You want to know which of 11 crystals that contain barium comes to a Grüneisen parameter of 0.923, give or take 0.040. I work through them one at a time with PBEsol in VASP. From earlier calculations, the candidates have the following values of formation energy.

```
candidate   structure  formation energy (eV/atom)
BaSr3Br2N2         Pm                      -1.406
BaZrO3         I4/mcm                      -3.426
Ba2ZnWO6        Fm-3m                      -2.570
Ba3Sr           Fm-3m                       0.004
BaPdAs          P-6m2                      -0.948
BaTe        rock salt                      -1.792
Ba2Hg          I4/mmm                      -0.422
BaAgSF         P4/nmm                      -2.085
Ba2ZnTeO6       Fm-3m                      -2.082
BaSrCu4O4       I-4m2                      -1.386
BaZn2P2        I4/mmm                      -0.669
```

The choice follows a trend from earlier results for crystals that contain barium: a higher formation energy mostly comes with a smaller Grüneisen parameter.

My first calculation is for BaSrCu4O4 and gives 1.378.

Since the result lies above the target, I pick Ba3Sr, whose formation energy is higher at 0.004 eV/atom. It gives 0.789.

From the last two results, a straight line gives about -0.312 eV/atom for the formation energy. I take Ba2Hg (-0.422 eV/atom), the nearest candidate left, and get 0.927.

This lies within the tolerance, so the search ends with this crystal after three runs.